### Target in-plane stress of Ta3NbO10 (Pm): search over biaxial strain in the (001) plane

Sought: the biaxial strain in the (001) plane at which Ta3NbO10 (Pm) has an in-plane stress of -3.387 GPa, within 0.600 GPa. Calculated with LDA in the unnamed code. Calculations can be run at -1.6, -0.8, +0.8 and +1.6 % only.

At +0.8 % the result is 2.649 GPa.

So far the result is too high, and because more stretching needs more tensile stress, the search moves to -0.8 %: -3.477 GPa.

The result is within the tolerance, and the search stops.